We are given 12 films with (11-20) faces that contain germanium. We look for one whose electron affinity equals 3.43 eV to within 0.04 eV. Each candidate is calculated separately with PBE in SIESTA 5.4.2. The geometries used here come from an earlier relaxation with PBEsol.

We already know the band gap for every candidate from earlier calculations. They are collected in the following table.

\begin{tabular}{lrrr}
\hline
candidate & crystal structure & film & band gap (eV) \\
\hline
SnGeSiC(11-20) & R3m & 3.7 Å & 0.836 \\
SiGeSn(11-20) & P3m1 & 6.2 Å, H-capped & 1.453 \\
Si3Ge(11-20) & R3m & 5.8 Å, H-capped & 1.513 \\
GeSn(11-20) & P3m1 & 8.6 Å, H-capped & 0.734 \\
SiGe2Sn(11-20) & R3m & 4.1 Å, H-capped & 2.017 \\
Si3Ge2C(11-20) & P3m1 & 3.6 Å & 0.533 \\
GeSn2C(11-20) & R3m & 5.9 Å & 0.198 \\
GeTe(11-20) & R3m & 10.4 Å & 0.600 \\
Ge3C(11-20) & R3m & 3.6 Å & 0.479 \\
Si2Ge3Sn(11-20) & P3m1 & 8.1 Å, H-capped & 1.301 \\
SiGe(11-20) & R-3m & 7.9 Å, H-capped & 1.277 \\
Si2GeSn(11-20) & P3m1 & 8.1 Å, H-capped & 1.426 \\
\hline
\end{tabular}

Among films with (11-20) faces that contain germanium, a larger band gap mostly goes with a smaller electron affinity. This is known from earlier results. It helps us choose the next candidate. Step 1: calculate GeTe(11-20). The result is 4.07 eV. That value is too high. A larger band gap should help, so we try Si2Ge3Sn(11-20) (1.301 eV). The result is 3.17 eV. A straight line through the last two results puts the target at a band gap of about 1.098 eV. Of the remaining crystals, SiGe(11-20) comes nearest, with 1.277 eV. It gives 3.28 eV. Too low. Next comes SnGeSiC(11-20), with a smaller band gap of 0.836 eV. It yields 3.94 eV. The results so far, together with the rule that guided the search, place the wanted crystal at a band gap between 0.836 eV and 1.277 eV. None of the untried candidates has a band gap in that range. The closest result was that of SiGe(11-20), at 3.28 eV. The search therefore ends here without a match.